## Matching a target minimum direct gap within crystals of space group Fmm2

The task is to find, among 10 crystals of space group Fmm2, one with a minimum direct gap of 2.42 eV, to within 0.08 eV. Each candidate needs its own r2SCAN calculation in VASP. For each candidate we already know the formation energy from previous calculations, as the table shows.

```
candidate     formation energy (eV/atom)
Cs2PtCl3F3                       -1.9223
Ga4TeSeS2                        -0.4273
Si3Sn                             0.2089
La3GeN3O2                        -2.0814
Cs2Pb2Br5Cl                      -1.6464
Si3CO8                           -2.4204
Cs2PtBr3F3                       -1.8181
Cs2PtI3F3                        -1.6659
Na2HgSnTe2S2                     -0.6332
Mg2Cd2Te3Se                      -0.8760
```

For crystals of space group Fmm2, previous calculations show that formation energy and minimum direct gap mostly move in opposite directions. A higher formation energy thus points to a smaller minimum direct gap, and we choose accordingly.

Ga4TeSeS2 comes first, with a minimum direct gap of 0.25 eV. That is too low, so the next candidate has a lower formation energy: Cs2Pb2Br5Cl, with -1.6464 eV/atom. It gives 2.22 eV. The last two points suggest, on a straight line, a formation energy of roughly -1.7702 eV/atom. Among the remaining crystals Cs2PtBr3F3 is closest, at -1.8181 eV/atom. Its result is 1.87 eV. With Cs2PtBr3F3, the value moves the wrong way. The formation energy does not tell the whole story, so you keep searching. Since the value falls short of the target, La3GeN3O2 comes next, with a lower formation energy of -2.0814 eV/atom. It gives 2.40 eV. La3GeN3O2 meets the target with 2.40 eV, after four runs.